This section follows a search through 11 crystals of space group Imm2 for a volume per atom of 24.088 Å³, with a tolerance of 0.700 Å³, where each candidate was calculated in turn with PET-OMat-S in UPET 0.3.1.

Known values of the mean atomic mass for all candidates are collected in the following table.

| candidate | mean atomic mass (u) |
|---|---|
| Si3C2 | 21.66 |
| Ta4Nb4P7C | 82.77 |
| Si5Ge | 35.51 |
| Si3Ge4Sn2C | 62.42 |
| V4Fe4N | 49.02 |
| Al2GaIn2Sb5 | 96.21 |
| Sc2Al2InN5 | 32.87 |
| Ru3Mo | 99.79 |
| Al2GaAsP2 | 43.43 |
| MgZnCd2Se4 | 78.80 |
| TiTa2IrO8 | 60.83 |

Among crystals of space group Imm2, a higher mean atomic mass has mostly gone along with a larger volume per atom in earlier results, which served as a guide in this search. The first candidate is V4Fe4N, whose volume per atom comes out as 11.229 Å³. The value is too low, which points to a crystal with a higher mean atomic mass, and Al2GaIn2Sb5, whose mean atomic mass is 96.21 u, yields 32.536 Å³. Drawing a straight line through the last two points gives a mean atomic mass of roughly 77.50 u for the target, and the nearest remaining candidate, MgZnCd2Se4 (78.80 u), yields 27.531 Å³. The two most recent results, joined by a straight line, point to a mean atomic mass near 66.82 u, and Si3Ge4Sn2C, with 62.42 u the closest of those left, gives 21.935 Å³. After four runs, the search closes without finding the crystal. The rule that guided it, applied to the values obtained, calls for a mean atomic mass from 62.42 u to 78.80 u, but no remaining candidate has a mean atomic mass in that range. The closest value came from Si3Ge4Sn2C, which gave 21.935 Å³.